Using r2SCAN in VASP, we calculate the effective electron mass of 11 crystals of space group P1 one at a time until one reaches 0.164 mₑ, within 0.030 mₑ. Each candidate has already had its band gap calculated, and these earlier results are summarised below.

| candidate | band gap (eV) |
|---|---|
| Zn4TeSe2S | 1.35 |
| MgZn3Cd2O6 | 0.96 |
| AlIn5WO12 | 2.91 |
| Zn3Cd8HgSe10S2 | 1.09 |
| NaLiY2S4 | 1.93 |
| AlGa2In3Sb6 | 0.39 |
| GaIn5As2P4 | 0.78 |
| ZnCd6HgSe8 | 0.87 |
| ZnCd4HgSe5S | 0.89 |
| Si3GeSeN4O | 4.19 |
| ZrHf3Se8 | 1.01 |

Within crystals of space group P1, those with a larger band gap have in earlier results mostly shown a larger effective electron mass, so the band gap serves as a guide when choosing among the candidates.

1. The first candidate is NaLiY2S4, whose effective electron mass comes out at 0.479 mₑ.
2. Since the result is above the target, we turn to a crystal with a smaller band gap, namely AlGa2In3Sb6 (0.39 eV). It gives 0.029 mₑ.
3. A straight line through the last two results puts the target at a band gap of about 0.85 eV. Of the candidates left, ZnCd6HgSe8 comes nearest with 0.87 eV, and it gives 0.084 mₑ.
4. The linear estimate from the last two results is a band gap of roughly 1.57 eV. Among those left, Zn4TeSe2S, at 1.35 eV, is nearest, and its calculation gives 0.146 mₑ.

We have therefore found the crystal in question and can stop here.